### Finding the share of Cl replaced by H that gives LiCl (rock salt) a chosen density

The density of LiCl (rock salt) is to reach 1.348 g/cm³ within 0.070 g/cm³. The share of Cl replaced by H needed is found by calculations with PBEsol in VASP. Runs are possible only at 0, 25, 50, 75 and 100 %.

The first run, at 50 %, gives 1.568 g/cm³. Too high, direction unknown from one run. Second run at 75 % gives 1.226 g/cm³. Search ended without a match. Results for the adjacent settings 50 % and 75 % enclose 1.348 g/cm³ but are outside tolerance. 75 % comes closest with 1.226 g/cm³, and a straight line between the two crosses the target near 66 %.